Using PBEsol in Quantum ESPRESSO 7.5, we look for the share of Ge replaced by Si that brings the mean nearest-neighbour distance of Ge3SnO8 (P2) to 1.8883 Å, within 0.0050 Å. Any answer must be taken from the settings that can actually be run, which are 0, 33.3, 66.7 and 100 %.

The search begins with a run at 33.3 %, giving 1.8354 Å.

That falls short of the target. To find out which way to go, we add a run at 0 %, and it gives 1.8870 Å.

This meets the target of 1.8883 Å within the tolerance, so no further runs are needed.